## Screening crystals that contain tin for a prescribed band gap

Among 8 crystals that contain tin, we seek one with a band gap of 0.834 eV within 0.100 eV. The band gap is calculated for one candidate at a time with HSE06 in VASP. The crystal structures entering these calculations had been optimized with r2SCAN.

Known values of mean atomic mass for the candidates are given below.

| candidate | structure | mean atomic mass (u) |
|---|---|---|
| Sn3As4 | P6_3/m | 93.69 |
| BaZrTiSnO6 | P4mm | 49.11 |
| CdSnP2 | P-4m2 | 73.27 |
| RhSn | P2_13 | 110.81 |
| HfSn3O8 | Cmmm | 55.22 |
| CsSnI2Cl | P4/mmm | 108.17 |
| MgSnSb2 | R3m | 96.63 |
| TiSnPb2O6 | Fm-3m | 67.70 |

Among crystals that contain tin, previous calculations indicate that a higher mean atomic mass generally accompanies a smaller band gap, and the selection is made accordingly. The first candidate is Sn3As4, with a calculated band gap of 0.000 eV. The result being too low, the search proceeds to TiSnPb2O6, whose mean atomic mass of 67.70 u is lower. It returns 3.757 eV. The result being too high, the search proceeds to CdSnP2, whose mean atomic mass of 73.27 u is higher. It returns 0.741 eV. This crystal is therefore the one sought, and the search ends after three runs.